**Search over biaxial strain in the (11-20) plane for a set band gap in GaAlN2 (P3m1)**

Calculations with PBE+D3, run in CP2K, are used to find the biaxial strain in the (11-20) plane at which GaAlN2 (P3m1) has a band gap of 2.56 eV to within 0.02 eV. No settings other than -1, 0, +1 and +2 % are available for calculation.

A first run at -1 % yields 2.84 eV.
Too high at the first, end-of-range setting. That leaves settings on one side only. The next, +1 %, gives 2.57 eV.
That is close enough to 2.56 eV, and the search finishes here.